Identifying crystals of three elements with a target volume per atom

This study searches 11 crystals of three elements for a volume per atom of 23.210 Å³ within 0.700 Å³. Each candidate is evaluated in turn with PBE as implemented in the unnamed plane-wave code.

Known values of the mean atomic mass for all candidates are summarised as follows.

```
candidate  structure  mean atomic mass (u)
MgGe5N         P-6m2                    57
YAl3F7         P-6m2                    28
Al3GaSb4       P-43m                    80
SnBi5O2        P-3m1                   149
V2AlC         P6/mmm                    35
Pb4TeSe3      I4/mmm                   149
AlB3As4         P3m1                    45
TiMoSe4        P-6m2                    77
NbMo2Te6         R-3                   117
BeBC4         P4/mmm                    11
Ta2PtS4       P4/mmm                    98
```

Among crystals of three elements, previous calculations show that a higher mean atomic mass generally accompanies a larger volume per atom. The selection is informed by this correlation.

The search starts with SnBi5O2, yielding 25.627 Å³. As this exceeds the target, a crystal with a lower mean atomic mass is chosen next: NbMo2Te6, with 117 u, which gives 29.315 Å³. The calculation for NbMo2Te6 runs against the rule of thumb, moving away from the target, so the mean atomic mass cannot be the only guide. We continue with the remaining candidates. Since the result lies above the target, the next candidate should have a lower mean atomic mass. The choice is TiMoSe4 (77 u), giving 23.381 Å³. This crystal therefore meets the criterion of 23.210 Å³, and the search concludes after three runs.